The aim is to find, among 10 crystals that contain barium, one with a bulk modulus of 185 GPa (tolerance 5 GPa). Candidates are calculated one by one using PBEsol in VASP.

The table below lists the mean nearest-neighbour distance of each candidate, taken from earlier calculations.

```
candidate                  mean nearest-neighbour distance (Å)
BaCaSn2O6 (Fm-3m)                                       2.2071
BaLiAgGeSe4 (I-4)                                       2.5500
Ba3MgO4 (Pm-3m)                                         2.6550
Ba2NbO4 (I4/mmm)                                        2.2111
BaCrO3 (cubic perovskite)                               2.1029
BaCa2As2 (Cmc2_1)                                       3.0004
Ba4Sr2H3N3 (C2/m)                                       2.6483
Ba2HfSe2S2 (I4/mmm)                                     2.7232
BaNaZr2O6 (P4/mmm)                                      2.2498
Ba2ScTaO6 (P4/mmm)                                      2.1832
```

Among crystals that contain barium, a larger mean nearest-neighbour distance has mostly gone with a lower bulk modulus in earlier results. The search used this as a guide. First candidate: BaCaSn2O6, 156 GPa. As the result falls short of the target, the next candidate has a smaller mean nearest-neighbour distance. BaCrO3 (2.1029 Å) yields 182 GPa. The result lies within the tolerance, which makes this the crystal being looked for.